Calculations with PET-OMAD-S, performed in UPET 0.3.1, are used to locate the biaxial strain in the (001) plane at which ZrSi2 (Cmcm) has a density of 4.85 g/cm³, within 0.01 g/cm³. Calculations are available only at the following settings: 0, +1.2, +2.4 and +3.6 %.

An initial run is made at 0 %, and it gives 5.00 g/cm³. It is well established that stretching a crystal usually lowers its density. As the current result was too high, the setting +1.2 % was the sensible next choice, and it returned 4.93 g/cm³.

The two latest results, joined by a straight line, suggest about +2.6 %. At +2.4 %, the closest available value, the calculation gives 4.85 g/cm³. With this result inside the tolerance, the search is complete after three runs.